Problem: find a crystal among 11 crystals of space group P4/mmm that contain molybdenum with a volume per atom of 15.0 Å³, within 0.2 Å³. Method: calculate the volume per atom with PBEsol in GPAW, candidate by candidate. Below, each candidate is listed with its mean atomic mass, which is known beforehand.

```
candidate,mean atomic mass (u)
Co6WMo,79
TiTaMo2,105
VMoN2,44
NbMoN2,54
TiMoC2,42
WMoGe4,95
MnMo,75
Ti2RuMo,73
Ti2CoMo,63
TaIr2Mo,165
TaMoN2,76
```

In crystals of space group P4/mmm that contain molybdenum, as earlier results show, the volume per atom is mostly larger where the mean atomic mass is higher. This points to which candidate to take.

Our first choice is MnMo, and its volume per atom is 13.0 Å³. To bring the value up, we pick a crystal whose mean atomic mass is higher: TiTaMo2, at 105 u. The result is 15.9 Å³. The linear estimate from the last two results is a mean atomic mass of about 96 u. Of the crystals left, WMoGe4, at 95 u, is nearest, and it gives 14.9 Å³. Its value matches the target of 15.0 Å³ within the tolerance, and the search stops after three runs.